Screening of crystals that contain cadmium for a given bulk modulus

Calculations with Stillinger-Weber in LAMMPS are made for one candidate at a time to find which of 9 crystals that contain cadmium has a bulk modulus of 58.85 GPa to within 0.80 GPa. Starting point: volume per atom per candidate, from earlier calculations.

| candidate | structure | volume per atom (Å³) |
|---|---|---|
| CdHg5Te3S3 | P3m1 | 29.077 |
| ZnCd3TeSe2S | Pm | 27.108 |
| Cd5HgSe2S4 | P3m1 | 25.809 |
| HgCdTe2 | R3m | 33.840 |
| Cd2HgTe2Se | I-4m2 | 31.700 |
| ZnCd2HgS4 | P1 | 23.589 |
| Zn2Cd2TeSeS2 | Fmm2 | 25.105 |
| Cd8TeSe3S4 | P3m1 | 26.915 |
| CdHg4S5 | P3m1 | 25.074 |

Among crystals that contain cadmium, a larger volume per atom has mostly gone with a lower bulk modulus in earlier results, and the search uses this to choose the next candidate. The first candidate is CdHg5Te3S3. Its bulk modulus comes out as 51.10 GPa. Below target. The next candidate, Cd5HgSe2S4, has a smaller volume per atom of 25.809 Å³ and returns 59.21 GPa. Cd5HgSe2S4 meets the target with 59.21 GPa, after two runs.